# Density of Ti2PdPtSi2 (Pmn2_1) as a function of strain along [001] under uniaxial stress

Using VASP with r2SCAN, we search for the strain along [001] under uniaxial stress that brings the density of Ti2PdPtSi2 (Pmn2_1) to 8.47 g/cm³ within 0.01 g/cm³. The accessible settings are restricted to -2.4, -1.2, 0, +1.2 and +2.4 %.

We begin at 0 % and obtain 8.51 g/cm³. Because stretching a crystal usually lowers its density, a value that is too high points to +1.2 %. It gives 8.47 g/cm³. The target is reached at +1.2 %, with 8.47 g/cm³.